## The biaxial strain in the (0001) plane required for a target strain normal to the plane in AlGaInP3 (P3m1)

A series of PBEsol calculations with VASP was used to identify the biaxial strain in the (0001) plane at which the strain normal to the plane of AlGaInP3 (P3m1) comes to -0.59 %, within 0.10 %. Calculations are available only at the following settings: -2, -1, +1 and +2 %.

The first setting, +2 %, gives a value of -1.03 %.

Because a crystal that is stretched in a plane usually gets thinner across it, a value that is too low indicates on which side the target lies. The next run was therefore made at +1 % and yielded -0.53 %.

The tolerance is thus satisfied, and the search terminates after two runs.